# Finding the right pressure for the band gap of TiSiO4 (R-3m)

To find the pressure at which TiSiO4 (R-3m) has a band gap of 3.33 eV (within 0.01 eV), I did a series of PBE runs with GPAW 26.7.0. We can run at 0, 2, 4 and 8 GPa, but not at anything in between or beyond those.

The first run, at 0 GPa, gave 3.27 eV. The opening run took the setting at one limit of the range and fell short. Every remaining candidate therefore lay on one side, and 4 GPa came next, giving 3.33 eV. That falls within the tolerance, so no further runs were needed.